Choosing the biaxial strain in the (001) plane that gives AlNi (CsCl type) a target density

We want the biaxial strain in the (001) plane that brings the density of AlNi (CsCl type) to 6.033 g/cm³, with a tolerance of 0.007 g/cm³. To find it, we run calculations with PBEsol in Quantum ESPRESSO 7.5 at several settings. For this exercise, a calculation can be done at -1.5, -0.75, 0, +0.75 and +1.5 %, but not in between or beyond these values.

Run one is at 0 % and yields 6.074 g/cm³. The current value is too high, and stretching a crystal usually lowers its density. Both together point to +0.75 % as the next setting. Running it gives 6.032 g/cm³.

That is close enough. The setting +0.75 % gives 6.032 g/cm³, and the target of 6.033 g/cm³ is met after two runs. If we interpolate between the runs, the value 6.033 g/cm³ itself lies at about +0.732 %.